Calculations with PBEsol in the unnamed code are made for one candidate at a time, to find which of 15 films that contain tantalum has a density of states near the Fermi level of 0.368 states/eV per atom within 0.030 states/eV per atom.

The mean nearest-neighbour distance of each candidate is known from earlier calculations and is listed below.

| candidate | crystal structure | film | mean nearest-neighbour distance (Å) |
|---|---|---|---|
| Zr2TaN3(10-10) | – | 8 Å, Ta at the surface | 2.19 |
| Hf2TaSi2(100) | P4/mbm | 16.9 Å | 2.56 |
| Ti3Ta2Mo5(010) | – | 12 Å, Ta at the surface | 2.68 |
| Ta8Co(110) | I4/mmm | 6.8 Å | 2.71 |
| Ti2TaBi(110) | P4/mmm | 7.4 Å | 2.77 |
| TaC(11-20) | WC type | 6.0 Å | 2.11 |
| Ta6Nb(10-10) | R-3 | 10.6 Å | 2.75 |
| TaSiC2(11-20) | R3m | 8.0 Å | 1.90 |
| TaAl3(100) | I4/mmm | 7.7 Å | 2.69 |
| Ta2NbN3(10-10) | P-62c | 9.0 Å | 2.03 |
| Y4TaN5(110) | I4 | 10.5 Å | 2.21 |
| Ta8Pt(100) | I4/mmm | 4.8 Å | 2.70 |
| HfTa2Si6(001) | C222 | 19.9 Å | 2.58 |
| TaW2Si6(100) | C2/m | 11.9 Å | 2.57 |
| TaNb2N3(11-20) | P-6m2 | 4.4 Å | 2.09 |

It is known from earlier results for films that contain tantalum that the density of states near the Fermi level is mostly higher when the mean nearest-neighbour distance is larger. The search is directed accordingly.

Zr2TaN3(10-10) is calculated first and yields 0.334 states/eV per atom. The result falls short of the target, and a candidate with a larger mean nearest-neighbour distance is therefore chosen, namely Hf2TaSi2(100) (2.56 Å). It yields 0.634 states/eV per atom. The last two results, joined by a straight line, suggest a mean nearest-neighbour distance of about 2.23 Å. Among those left, Y4TaN5(110) (2.21 Å) is closest, and it gives 0.360 states/eV per atom. The target is met by this crystal, so no further candidates are examined.